Using the unnamed code with r2SCAN+rVV10, I determine at which biaxial strain in the (10-10) plane the volume per atom of Ge2As2Te5 (P-3m1) is 26.513 Å³, to within 0.050 Å³. The protocol allows runs at -2.4, -1.6, -0.8 and 0 % and at no other settings.

At 0 %, the first calculation yields 27.446 Å³.
The last run left the value too high. Given that stretching a crystal usually gives it more volume, the next setting should be -0.8 %. With it I get 27.121 Å³.
A straight line through the last two runs reaches the target at about -2.30 %. The nearest available setting is -2.4 %, which gives 26.503 Å³.
This is within the tolerance, so I stop here.